**Picking one of the crystals that contain arsenic by its band gap**

Among 12 crystals that contain arsenic, one with a band gap of 0.552 eV is wanted. Results within 0.060 eV count as a match. The band gap comes from PBE calculations in the unnamed plane-wave code, done for one candidate after another. Earlier calculations provide the formation energy of all candidates. These values are listed below.

```
candidate     structure  formation energy (eV/atom)
Al5GaSb2As4          Cm                      -0.352
Al4SbAsP2          Amm2                      -0.429
Mn3Cu3AsP2        P-62m                      -0.070
Al2AsP               C2                      -0.558
Ga4SbAsP2            Pm                      -0.279
AlInSbAs           P3m1                      -0.220
GaCuAsCl     I2_12_12_1                      -0.275
LiZnFe2As2         P4mm                      -0.264
ScGaInAs3          I4mm                      -0.418
CaMg2AsN           C2/m                      -0.735
GaAs           wurtzite                      -0.339
Al2Ga2AsP3         Fmm2                      -0.500
```

Earlier results for crystals that contain arsenic show a trend. Those with a higher formation energy mostly have a smaller band gap. We use this to guide the choice.

The first candidate is AlInSbAs. Its band gap comes out as 0.000 eV.

The last result is below the target. So I looked for a lower formation energy. ScGaInAs3 has a formation energy of -0.418 eV/atom and gives 0.000 eV.

Since the value is too low, the search moves to a lower formation energy. The next candidate is Al2AsP, with -0.558 eV/atom. It gives 1.438 eV.

Following a linear estimate, the target should lie at a formation energy of about -0.472 eV/atom. No remaining crystal is closer to this than Al2Ga2AsP3, at -0.500 eV/atom. Its result is 1.476 eV.

The rule of thumb did not work for Al2Ga2AsP3. Its result moved away from the target. Clearly, the formation energy is not the only factor. The search goes on. Since the value is too high, the search moves to a higher formation energy. The next candidate is Al4SbAsP2, with -0.429 eV/atom. It gives 0.541 eV.

This crystal meets the target. No further candidates need to be checked.